### Finding a crystal with a chosen ionisation energy among films with (11-20) faces

The question in this section is which of 11 films with (11-20) faces has an ionisation energy of 4.9 eV, to within 0.1 eV. The ionisation energy was calculated one candidate at a time with PBE in VASP.

For each of the candidates, the band gap is known from previous calculations. These values are given below.

```
candidate           crystal structure                    film  band gap (eV)
Al2InP2N(11-20)                  P3m1                   3.7 Å           2.10
Al2Ga2InAs5(11-20)                R3m                   6.2 Å           0.39
ScGaN2(11-20)                    P3m1                   8.4 Å           1.77
Al2PN(11-20)                     P3m1                  15.7 Å           0.53
Zn3Se2S(11-20)                   P3m1                   6.0 Å           2.07
Al5B5Sb2N8(11-20)                   –  7 Å, Sb at the surface           1.06
GaAl3N4(11-20)                   R-3m                   7.3 Å           0.20
CsRbO(11-20)                        –  8 Å, Rb at the surface           0.38
CaZn2Sb2(11-20)                 P-3m1                   9.0 Å           0.71
CsK3Cl4(11-20)                   R-3m                   6.9 Å           3.99
Cd3TeSeS(11-20)                  P3m1                   6.6 Å           1.49
```

The choice of candidates was guided by earlier results for films with (11-20) faces, in which a larger band gap is mostly accompanied by a higher ionisation energy.

1. The calculation for CsK3Cl4(11-20), the first candidate, gives 5.5 eV.
2. The value is above the target, so the next candidate has a smaller band gap. This is Al2InP2N(11-20) (2.10 eV), which gives 5.7 eV.
3. The result for Al2InP2N(11-20) moved away from the target, against the rule of thumb, so the band gap is clearly not all that matters. The search continues below. Since the result is too high, I moved to Al5B5Sb2N8(11-20), whose band gap is smaller at 1.06 eV, and this gives 4.9 eV.

Since this is within the tolerance, the search ended here with the crystal that was being looked for, having needed three runs.